The question is which strain along [1-100] under uniaxial stress brings the band gap of Mg3H4O5 (P-3m1) to 3.811 eV within 0.006 eV. I calculate this with rev-vdW-DF2 in VASP 6.6.1. Only the settings -2, -1, 0, +1 and +2 % can be calculated here.

My first run is at 0 % and yields 3.911 eV. As the value is too high and one run leaves the direction open, my second run is at +2 %, with 3.811 eV. This is within the tolerance, so I stopped after two runs.